**Locating the pressure at which MnS (NiAs type) attains a given density of states at the Fermi level**

We seek the pressure at which the density of states at the Fermi level of MnS (NiAs type) equals 0.228 states/eV per atom to within 0.010 states/eV per atom. The calculations use WC as implemented in SIESTA. Prior to these calculations, the structures were relaxed with PBE. Runs are limited to 0, 3, 6 and 9 GPa, and no intermediate settings are available.

At 0 GPa, the starting point, the result is 0.021 states/eV per atom. A value that is too low at the outermost setting leaves only one direction for the search. The next run therefore used 3 GPa, and the value obtained was 0.075 states/eV per atom. A linear estimate from the last two results places the target near 11.5 GPa. We therefore run at 9 GPa, the closest available setting, and obtain 0.228 states/eV per atom. With 0.228 states/eV per atom at 9 GPa, the target is reached, and the search stops after three runs.

A summary of these runs, in the order in which they were performed, is given in the following table.

\begin{tabular}{lr}
\hline
pressure (GPa) & DOS at the Fermi level (states/eV per atom) \\
\hline
0 & 0.021 \\
3 & 0.075 \\
9 & 0.228 \\
\hline
\end{tabular}